The aim is a lattice parameter a of 3.0680 Å (tolerance 0.0040 Å) for ScB2 (P6/mmm), to be reached by adjusting the pressure. All runs are carried out with UPET 0.3.1 at the PET-OMAD-S level. Calculations are available only at the settings 0, 5, 10, 15 and 20 GPa.

The initial run is carried out at 0 GPa and gives 3.1258 Å. A value that is too high has been obtained up to this point. Given that pressure usually shortens the lattice parameters, the next run is made at 5 GPa. The result is 3.1004 Å. A linear estimate from the last two results places the target near 11.4 GPa. The closest setting available is 10 GPa, which yields 3.0770 Å. The last step went in the right direction but not far enough, so 20 GPa is tried next. It gives 3.0382 Å. As the target is enclosed by the runs at 10 GPa and 20 GPa, the intermediate setting 15 GPa is chosen. It gives 3.0563 Å. The results for 10 GPa and 15 GPa, two adjacent settings, bracket the target of 3.0680 Å, yet neither lies within the tolerance, so no setting can be given. Of the two, 10 GPa comes closest, with 3.0770 Å. The target is reached at about 12.2 GPa when a straight line is drawn between the two results.